## Target lattice parameter a for Zr2HfTiO8 (Amm2): a search over the pressure

To find the pressure for which the lattice parameter a of Zr2HfTiO8 (Amm2) is 3.528 Å (within 0.004 Å), I ran a series of MACE-MPA-0 calculations in MACE. Only 0, 4, 8, 12 and 16 GPa can be used as settings.

The first run, at 4 GPa, gives 3.563 Å. I found the value to be too high. As pressure usually shortens the lattice parameters, the next setting to try was 12 GPa, and it gave 3.527 Å. The value is within the tolerance, so the search was complete after two runs.